# Which of the films that contain aluminium meets the ionisation energy requirement

We look for a crystal with an ionisation energy of 5.011 eV, within 0.020 eV, among 8 films that contain aluminium. Candidates are calculated one at a time with PBEsol, using PySCF 2.15.1. The structures used here come from an earlier relaxation with PBE. The table below lists the band gap of every candidate, taken from earlier calculations.

```
candidate           crystal structure                     film  band gap (eV)
AlCuTe2(110)                    I-42d                    8.6 Å          0.950
AlIn4Sb3As2(11-20)                R3m                    4.5 Å          1.246
AlBSbAs(11-20)                    R3m                    3.9 Å          1.264
Al3SbAs2(100)                   I-4m2                    8.3 Å          0.736
AlGa2SbP2(100)                  I-4m2                    4.1 Å          0.893
AlP(110)                  zinc blende                   17.5 Å          1.072
Al5Sb2As3(110)                      –  10 Å, Sb at the surface          0.214
Al2SbAs(11-20)                    R3m                   10.6 Å          0.468
```

For films that contain aluminium, earlier results indicate that the ionisation energy is mostly higher where the band gap is larger. The choice of candidates follows this trend.

A first calculation for AlGa2SbP2(100) gives an ionisation energy of 4.840 eV. The result is below the target. We therefore move to a crystal with a larger band gap, namely AlP(110) (1.072 eV), which gives 5.724 eV. A linear estimate from the last two results places the target near a band gap of 0.928 eV. The closest remaining candidate is AlCuTe2(110) (0.950 eV), which gives 5.020 eV. This crystal meets the requirement, and the search ends here.